Among 11 crystals that contain zinc, the search is for one with a longitudinal speed of sound of 6.23 km/s within 0.08 km/s, using r2SCAN+D3(BJ)-ATM calculations in the unnamed code, one candidate at a time.

From earlier calculations, the volumes per atom of the candidates are as follows.

| candidate | structure | volume per atom (Å³) |
|---|---|---|
| MgZnSeS | P3m1 | 22.520 |
| MgZn3Cd2O6 | P31m | 13.072 |
| Mg2Zn3CdO6 | P31m | 12.344 |
| MgZnAl4O8 | F-43m | 9.368 |
| Mg3ZnCd2Se3S3 | P31m | 24.377 |
| Mg3ZnSn2O8 | R-3m | 11.241 |
| Mg3Zn2CdSe3S3 | P31m | 23.407 |
| MgZn3Sn2O8 | R-3m | 11.381 |
| MgZnSnO4 | Imma | 11.312 |
| Zn2SnO4 | spinel | 11.444 |
| Zn2SeS | P-4m2 | 20.866 |

Earlier results for crystals that contain zinc show that those with a larger volume per atom mostly have a lower longitudinal speed of sound, and this guides the choice. The first candidate is Mg3ZnCd2Se3S3, with a longitudinal speed of sound of 4.62 km/s. This is too low, so a crystal with a smaller volume per atom is next: Zn2SeS, with 20.866 Å³. It gives 4.94 km/s. The value lies below the target, so the search turns to a smaller volume per atom and takes Mg2Zn3CdO6, at 12.344 Å³. This gives 6.08 km/s. The last two results, joined by a straight line, point to a volume per atom near 11.223 Å³. Next is Mg3ZnSn2O8, whose volume per atom of 11.241 Å³ is closest, and it gives 6.93 km/s. From a linear estimate through the last two results, the target lies near a volume per atom of 12.149 Å³. The closest remaining candidate is Zn2SnO4, at 11.444 Å³, which gives 6.19 km/s. This crystal is the one the search was looking for, found after five runs.